Question: at which biaxial strain in the (0001) plane does TaNbCN (P6_3mc) reach an in-plane stress of 8.47 GPa, to within 0.90 GPa? The answer comes from PBEsol calculations run in VASP. We only have calculations at -1.6, -0.8, +0.8 and +1.6 %, so those are the settings to choose from.

The first run, at -1.6 %, gives -9.52 GPa.

So far the result is too low. We know that more stretching needs more tensile stress, so the search moves to +0.8 %. That run gives 4.50 GPa.

Drawing a straight line through the last two results puts the target near +1.48 %. The nearest setting we can use is +1.6 %, with a result of 8.87 GPa.

That counts as a match for the target, and the search ends here after three runs.